### Which of the crystals that contain cadmium has the wanted volume per atom

Using PBEsol in VASP 6.6.1, we calculate the volume per atom of 13 crystals that contain cadmium one by one until one reaches 23.2 Å³, within 0.7 Å³.

The table below lists each candidate with its mean atomic mass, which is known in advance.

```
candidate     structure  mean atomic mass (u)
Cd3HgSe4             Cm                   107
Zn3Cd3Te4Se2         Pm                   100
Zn3CdTe3Se         P3m1                    96
Cd3HgTe3S           R3m                   119
CdCoB2             Amm2                    48
CaZn2Cd3S6         P3m1                    58
Cd5CuO6            P31m                    60
MgHf2CdO6            R3                    59
CdSnS2           I4/mcm                    74
TiCdP2              R3m                    56
Cd3TeSe2          I-4m2                   104
CsYCdN2           P-4m2                    72
NdCd          CsCl type                   128
```

To choose among the candidates, we use what earlier results for crystals that contain cadmium show: a higher mean atomic mass mostly comes with a larger volume per atom. First calculated is Zn3Cd3Te4Se2, and the result is 28.9 Å³. Since the result lies above the target, we turn to a crystal with a lower mean atomic mass. This is CdSnS2, at 74 u, and it gives 27.8 Å³. The value is too high. A lower mean atomic mass should help, so TiCdP2 (56 u) is next. Its result is 22.8 Å³. The search ends with this crystal, after three runs.